This memo records a search for the share of Rb replaced by Cs at which RbAsO2 (Pbcm) has a mean nearest-neighbour distance of 2.095 Å, within 0.003 Å, using PBE+D3(BJ) in SIESTA 5.4.2. Only the settings 0, 25, 50, 75 and 100 % can be run.

Starting at 50 %, the calculation gives 2.088 Å.
Too low. To establish the direction, the next run is at 100 %, which gives 2.103 Å.
A straight line through the last two runs reaches the target at about 73 %. The nearest available setting is 75 %, which gives 2.095 Å.
This satisfies the tolerance, so no further runs are needed. Total: three runs.

Runs described above, in the order in which they were made:

```
share replaced (%)  mean nearest-neighbour distance (Å)
50                                                2.088
100                                               2.103
75                                                2.095
```